For YB2 (P6/mmm), which share of Y replaced by Sc gives an elastic constant C13 of 86.86 GPa, within 0.10 GPa? I find out by running PBEsol calculations in VASP. I can only run the calculations at 0, 25, 75 and 100 %, so the answer must be picked from these settings.

Starting at 75 %, I obtain 78.96 GPa. The value is below the target. With a single run I cannot tell the direction, so I try 100 % next and get 72.77 GPa.

Drawing a straight line through the last two results, I expect the target near 43 %. I run the closest available setting, 25 %, and get 86.87 GPa. This is within the tolerance of the target, so I stop here after three runs.